### Finding the biaxial strain in the (0001) plane that gives ZnSnN2 (R3m) the wanted mean nearest-neighbour distance

The question here is at which biaxial strain in the (0001) plane the mean nearest-neighbour distance of ZnSnN2 (R3m) reaches 2.017 Å, within 0.001 Å. I answer it with calculations using LDA in CP2K 2026.2. For reference, the settings that can be run are -2, -1, 0, +1 and +2 %. Values in between cannot be computed directly.

I start at 0 %, which gives 2.013 Å.
The value so far is too low. Since stretching a crystal usually moves its atoms apart, the next run moves to +1 %, which gives 2.017 Å.
With this result inside the tolerance, the search is complete after two runs.